To find the strain along [001] under uniaxial stress at which LaC2 (I4/mmm) has a mean nearest-neighbour distance of 1.7311 Å (within 0.0020 Å), I ran PBEsol calculations in GPAW. Only -0.8, 0, +0.8 and +1.6 % are available as settings for the runs.

A first calculation at +1.6 % returns 1.7548 Å. So far the value is too high. The next setting follows from the fact that stretching a crystal usually moves its atoms apart, which points to 0 %. Its result is 1.7360 Å. The change was in the right direction but fell short, so I continued to −0.8 %, which gives 1.7265 Å. The target of 1.7311 Å lies between the results for the neighbouring settings −0.8 % and 0 %, but neither is within the tolerance. The closer one is −0.8 %, at 1.7265 Å. A straight line between the two results reaches the target at about −0.41 %.